Finding the strain along [11-20] under uniaxial stress that gives CaCdGeP2 (P6_3mc) a desired volume per atom

Suppose we need the volume per atom of CaCdGeP2 (P6_3mc) to be 23.17 Å³, within 0.02 Å³. Calculations with r2SCAN in the unnamed plane-wave code tell us which strain along [11-20] under uniaxial stress achieves this. Calculations are available only at the following settings: -2, -1, 0, +1 and +2 %.

Starting at +1 %, the result is 23.44 Å³. The value so far is too high. Since stretching a crystal usually gives it more volume, the next setting to try is -1 %, which gives 23.21 Å³.

Continuing in the same direction to -2 % gives 23.10 Å³, as the previous step had not gone far enough. The two neighbouring settings -2 % and -1 % bracket the target of 23.17 Å³, and neither comes within the tolerance. The nearer result belongs to -1 % and equals 23.21 Å³. Drawing a straight line between the two results suggests that the target would be reached at about -1.4 %.

Each run mentioned above appears in the table that follows, listed in the sequence in which it was made.

```
strain (%),volume per atom (Å³)
1,23.44
-1,23.21
-2,23.10
```